Selection by ionisation energy within sheets that contain tellurium

A search was undertaken among 12 sheets that contain tellurium for an ionisation energy of 5.0 eV, within 0.1 eV. Candidates are treated individually, with HSE06@PBE in GPAW. The geometries were not relaxed in the present calculations. They had been relaxed earlier with r2SCAN+D3(BJ).

The band gap of each candidate is known from earlier calculations and is listed below.

| candidate | form | band gap (eV) |
|---|---|---|
| W2TeSe3 | 2 layers | 1.67 |
| InTe | single layer | 2.18 |
| As2Te3 | 2 layers | 0.89 |
| GaTeCl | single layer | 3.19 |
| Bi3SbTe6 | 2 layers | 0.92 |
| Ga4TeSe3 | 2 layers | 2.02 |
| TeSeO6 | 2 layers | 4.22 |
| Bi2TeSe2 | single layer | 1.67 |
| Ga2In4TeSe5 | single layer | 1.83 |
| MoTe4Br | single layer | 1.59 |
| MoTeSe | 4 layers | 0.97 |
| Bi2Te2S | single layer | 1.42 |

For sheets that contain tellurium, a larger band gap has mostly been accompanied by a higher ionisation energy in earlier results. This relation is used to direct the search. The search started from Ga2In4TeSe5, for which the calculated ionisation energy is 5.9 eV. The result lies above the target. Accordingly, Bi2Te2S was selected, whose band gap of 1.42 eV is smaller. Its calculation yielded 5.7 eV. The last result is too high, so a crystal with a smaller band gap was taken next: MoTeSe, with a band gap of 0.97 eV. It gave 5.0 eV. As this agrees with the target of 5.0 eV, the crystal in question is the one sought, found after three runs.